Calculations with CHGNet 0.3.0, run in the chgnet package, were set up to find the share of Cd replaced by Mg at which the transverse speed of sound of CdO (rock salt) reached 2.04 km/s, give or take 0.10 km/s. Only a fixed set of settings was available for the simulations: 0, 25, 50, 75 and 100 %.

The initial run was made at 100 % and gave 4.75 km/s. Since the first run, at one end of the settings, had landed too high, the remaining candidates all lay on one side of it. The calculation at 75 % followed and returned 3.20 km/s. Drawing a straight line through the two latest results suggested about 56 %. The nearest setting, 50 %, gave 2.88 km/s. Since the last step had not gone far enough, a run at 25 % followed. It gave 2.52 km/s. The change was in the right direction but too small, so 0 % was tried next and gave 2.08 km/s. The value was within the tolerance of the target, which ended the search after five runs.